### Finding the strain along the line at right angles to a shortest lattice vector under uniaxial stress that gives W2MoSe3S3 (single layer) the wanted band gap

At which strain along the line at right angles to a shortest lattice vector under uniaxial stress does the band gap of W2MoSe3S3 (single layer) reach 1.72 eV, within 0.01 eV? I answer this question with PBEsol calculations in GPAW. I can only run the calculation at the following settings: -1.2, 0, +1.2 and +2.4 %.

A run at -1.2 % comes first, and it yields 1.75 eV. Since I began at an extreme setting and the value was too high, every remaining candidate lies on one side of it. I therefore move to +1.2 % and obtain 1.68 eV. From the last two runs, a straight line suggests about -0.2 %. I take 0 %, the nearest available setting, which gives 1.74 eV. Between the neighbouring settings 0 % and +1.2 % the result passes 1.72 eV, but neither of them comes within the tolerance. Of the two, 0 % is closer, giving 1.74 eV. If I draw a straight line between them, it meets the target at roughly +0.4 %.